## Tuning the minimum direct gap of MgPbSeS (R3m) by pressure

We looked for the pressure at which MgPbSeS (R3m) has a minimum direct gap of 2.140 eV, to within 0.009 eV, using PBE in GPAW. Only the settings 0, 2, 4 and 6 GPa were available for the runs.

The first run, at 2 GPa, gave 2.211 eV. The value was above the target. Since the direction was not yet known, we tried 0 GPa next and got 2.146 eV. This was within the tolerance, so the search ended after two runs.